Which biaxial strain in the (001) plane brings the density of YNiBi (half-Heusler) to 8.58 g/cm³, give or take 0.03 g/cm³? The answer comes from optB88-vdW calculations in SIESTA 5.4.2. Results are available for -2, -1, 0, +1 and +2 %, and nowhere in between.

At 0 %, the starting run gives 8.71 g/cm³. The value so far is too high. Since stretching a crystal usually lowers its density, the next run uses +1 %, which gives 8.58 g/cm³. That result is close enough to 8.58 g/cm³, and the search stops after two runs.